The aim of this numerical experiment is to find, among 14 crystals that contain magnesium, one whose formation energy is -2.3375 eV/atom within 0.1000 eV/atom. The formation energy is calculated with PBE in VASP 6.6.1, one candidate at a time.

The table below gives, for each candidate, the volume per atom obtained in earlier calculations.

```
candidate       structure  volume per atom (Å³)
Ca2Mg4Bi3Sb            Cm                 30.22
MgZn2O3              Imm2                 12.31
MgCuSb       half-Heusler                 20.36
Ca3MgF8              Cmmm                 13.06
Mg2MnAl2Ga           C2/m                 16.76
MgZn4S5             I-4m2                 20.73
Mg5CdO6              P2/m                 10.33
Mg2GeSnO6              R3                 10.69
MgSiO3                R32                  8.92
MgTe             wurtzite                 34.46
RbLaMgMoO6          F-43m                 12.84
MgSnPb4Se5S            Pm                 27.88
SmMg3MnCu            Cmmm                 21.25
MgMn4Ge            Pmc2_1                 13.77
```

For crystals that contain magnesium, earlier results indicate that a larger volume per atom mostly comes with a higher formation energy, so the next candidate is picked accordingly.

The search starts with MgSiO3, whose formation energy is calculated to be -2.6151 eV/atom.

Since the result lies below the target, we turn to a crystal with a larger volume per atom, namely Mg5CdO6 at 10.33 Å³. It gives -2.3930 eV/atom.

With this value inside the tolerance, the crystal sought has been found, and the search ends after two runs.